Search log for Cd (hcp): which strain along [0001] under uniaxial stress gives a density of 8.85 g/cm³, with a tolerance of 0.01 g/cm³? Each point is a PBEsol calculation in the unnamed plane-wave code. Runs can be done at -0.8, 0, +0.8 and +1.6 % only.

At +0.8 %, the first calculation returns 8.79 g/cm³. Result too low at this point. It is known that stretching a crystal usually lowers its density. Following that, -0.8 % was tried and gave 8.90 g/cm³. A straight line through the last two runs reaches the target near -0.07 %. The nearest available setting is 0 %, which gives 8.85 g/cm³. The result at 0 %, 8.85 g/cm³, lies within the tolerance, so the search stops here after three runs.